Which of 12 point defects in crystals that contain tin has a maximum gap near the Fermi level of 2.010 eV, within 0.080 eV? The maximum gap near the Fermi level is calculated with r2SCAN in VASP 6.6.1, one candidate at a time.

Each candidate's distance to the site's neighbours is already known from earlier calculations, as listed below.

\begin{tabular}{lrrr}
\hline
candidate & crystal structure & defect & mean distance to neighbours (Å) \\
\hline
MgCdSn2O6 & R3 & Sb-doped, cell of 40 atoms & 2.0251 \\
Cu2ZnSnSe4 & I-42m & Al-doped, cell of 32 atoms & 2.4249 \\
ZnSnSb2 & I-42d & Al-doped, cell of 32 atoms & 2.6864 \\
SrSnB2O6 & R-3 & Bi-doped, cell of 40 atoms & 2.2240 \\
Sn3N4 & P6\_3/m & Al-doped, cell of 28 atoms & 1.8888 \\
Ge3Sn3N8 & P-6 & S-doped, cell of 28 atoms & 2.4465 \\
SnO2 & P4\_2/mnm & B-doped, cell of 24 atoms & 2.0955 \\
Si3Sn & P-4m2 & Ga-doped, cell of 32 atoms & 2.4060 \\
Sn2Pb4Te5Se & P3m1 & Sb-doped, cell of 36 atoms & 3.0709 \\
MgGa2SnAs4 & I-42m & Tl-doped, cell of 32 atoms & 2.6770 \\
Sn4Se3S5 & R3m & 25\% Ga & 2.5309 \\
CdAg2SnSeS3 & Cm & Hg-doped, cell of 32 atoms & 2.6183 \\
\hline
\end{tabular}

Earlier results for point defects in crystals that contain tin suggest that a larger distance to the site's neighbours usually comes with a smaller maximum gap near the Fermi level. The search uses this.

First: Sb-doped Sn2Pb4Te5Se. Result: 0.571 eV. Below the target. Sn4Se3S5 with 25% Ga has a smaller distance to the site's neighbours, 2.5309 Å, and gives 0.597 eV. The last result is too low. A smaller distance to the site's neighbours points to B-doped SnO2 (2.0955 Å), which gives 2.014 eV. This crystal meets the target of 2.010 eV, and the search ends after three runs.